Which biaxial strain in the (0001) plane gives the target mean nearest-neighbour distance for Ga5InSbAs5 (P3m1)

The target was a mean nearest-neighbour distance of 2.5037 Å for Ga5InSbAs5 (P3m1), with a tolerance of 0.0020 Å, and the setting to find was the biaxial strain in the (0001) plane. All runs used SevenNet-l3i5 in SevenNet 0.13.0. I was limited to runs at -2.4, -1.2, 0, +1.2 and +2.4 %, so no intermediate settings were tried.

At 0 %, the first result was 2.5284 Å.

Since stretching a crystal usually moves its atoms apart and the current value was too high, the next run went to -2.4 %. That run gave 2.5051 Å.

That matched the target of 2.5037 Å within the tolerance, so I stopped.